## Required pressure for a given lattice parameter a of Pt3Sn (Cu3Au type)

This memo records a search for the pressure at which Pt3Sn (Cu3Au type) reaches a lattice parameter a of 3.9717 Å, give or take 0.0020 Å. All runs use PBEsol in SIESTA 5.4.2. My runs are limited to 0, 2, 4, 6 and 8 GPa.

My first setting was 0 GPa, which gives 4.0148 Å.

Status: the value is too high. From physics, pressure usually shortens the lattice parameters. I therefore ran 4 GPa next, which returned 3.9915 Å.

From the last two runs, a linear estimate points to about 7.4 GPa, so I chose 8 GPa as the nearest available setting. It gives 3.9724 Å.

This value is acceptable, and I stopped the search.